At which biaxial strain in the (0001) plane does the refractive index of BaTiO3 (R3m) reach 2.418, within 0.007? Calculations with PBEsol in Quantum ESPRESSO answer this. Calculations can be done at -3, -1.5, 0, +1.5 and +3 % and at no other setting.

At 0 %, the first run gives 2.440. The value is too high. Since a single run does not show the direction, a second one follows at +3 % and gives 2.364.

A linear estimate from the last two runs puts the target at about +0.9 %. The nearest available setting, +1.5 %, gives 2.404. The search ends without a setting within the tolerance. Between 0 % and +1.5 %, which are adjacent, the result crosses 2.418, and +1.5 % comes closest with 2.404. Interpolating linearly between them gives roughly +0.9 %.